Tuning the density of Rh2IrSn (I4/mmm) by strain along [001] under uniaxial stress

Target: density of Rh2IrSn (I4/mmm) at 13.936 g/cm³ ± 0.006 g/cm³. Variable: strain along [001] under uniaxial stress. Method MACE-MPA-0, program MACE. Runs are available only at 0, +1.2, +2.4 and +3.6 %.

At 0 %: 13.965 g/cm³. Value so far is too high. Since stretching a crystal usually lowers its density, the next setting is +2.4 %, which gives 13.896 g/cm³. From a linear fit to the last two runs, target near +1.0 %. Closest setting +1.2 % gives 13.934 g/cm³. The result is close enough to 13.936 g/cm³. Search ends.